For MnSnO3 (R-3), the biaxial strain in the (0001) plane giving a volume per atom of 12.809 Å³, with a tolerance of 0.040 Å³, was searched for. The calculations were carried out at the PET-OMat-S level using UPET 0.3.1. Calculations can be performed only at the following settings: -3, -1.5, 0, +1.5 and +3 %.

The first run, at 0 %, gave 12.596 Å³. A value that is too low has been obtained up to this point. Since stretching a crystal usually gives it more volume, the setting +1.5 % is selected next, and the result is 12.790 Å³. The tolerance is met, and the search is concluded with two runs in total.